Among 11 crystals that contain selenium, we look for one with an effective electron mass of 0.511 mₑ, within 0.020 mₑ. We calculate candidates one by one with r2SCAN+rVV10 in the unnamed plane-wave code.

Previous calculations supply the minimum direct gap for all candidates, which the table shows.

| candidate | minimum direct gap (eV) |
|---|---|
| Sc2TeSe2 (R3m) | 1.4 |
| Zn2TeSe (P3m1) | 1.0 |
| Zn2Cd2SeS3 (P3m1) | 1.3 |
| Se2C (Pa-3) | 2.7 |
| Cu2Bi2SeSO2 (P4mm) | 0.8 |
| GaIn3Se3S (Pm) | 0.9 |
| In6Se5S (Cm) | 0.9 |
| Mg5TeSe3S (Imm2) | 2.6 |
| Be4CdSe2S3 (R3m) | 2.5 |
| HfSeS (P-3m1) | 1.3 |
| MgZn5Te3Se3 (P3m1) | 1.2 |

Among crystals that contain selenium, a larger minimum direct gap mostly goes with a larger effective electron mass, according to earlier results. This guides our next pick.

1. First we calculate Zn2TeSe, which gives an effective electron mass of 0.132 mₑ.
2. That is too low, so we turn to a crystal with a larger minimum direct gap: Sc2TeSe2, with 1.4 eV. It gives 0.507 mₑ.

So this is the crystal we want. The search takes two runs in total.